**Search for a target density among crystals of three elements**

We sought the crystal among 12 crystals of three elements whose density is 3.624 g/cm³, within 0.300 g/cm³. The density was calculated for one candidate at a time with AM05 in SIESTA. The table below gives the known mean atomic mass for each candidate.

| candidate | structure | mean atomic mass (u) |
|---|---|---|
| Ta2Nb3N5 | C2/m | 71 |
| Ga3SbAs2 | P3m1 | 80 |
| Ti2SnO6 | C222 | 34 |
| ZnBeO2 | P3m1 | 27 |
| NaAuO | Cmme | 79 |
| HfPtSi2 | Pmn2_1 | 107 |
| ZnCd3O4 | P-43m | 58 |
| ZnAl4Cu | I422 | 39 |
| Rb2MnF6 | Fm-3m | 38 |
| MgZnTe2 | R3m | 86 |
| ZnCd5Te6 | P31m | 116 |
| LiBiCl6 | R-3 | 54 |

Earlier results for crystals of three elements show that those with a higher mean atomic mass mostly have a higher density. This trend guides the choice of candidates. The first calculation, for ZnAl4Cu, gave 4.338 g/cm³. With the result above the target, we turned to Ti2SnO6, whose mean atomic mass of 34 u is lower. It yielded 2.756 g/cm³. To raise the result, the next candidate needed a higher mean atomic mass. Rb2MnF6, with 38 u, gave 3.533 g/cm³. It is therefore the crystal that was looked for. The search required three runs.